Suppose we need the band gap of ZnS (zinc blende) to be 2.489 eV, within 0.030 eV. Calculations with PBEsol in VASP 6.6.1 tell us which pressure achieves this. Calculations are available only at the following settings: 0, 3, 6, 9 and 12 GPa.

Starting at 0 GPa, the result is 2.087 eV.
The opening run was placed at the edge of the range of settings. Its result fell short of the target, which leaves only the settings on one side to explore. Moving to 3 GPa gives 2.241 eV.
From a linear estimate based on the last two runs, the target should be reached near 7.8 GPa. The closest setting we can use is 9 GPa, and it yields 2.502 eV.
This is within the tolerance, so the search ends here after three runs.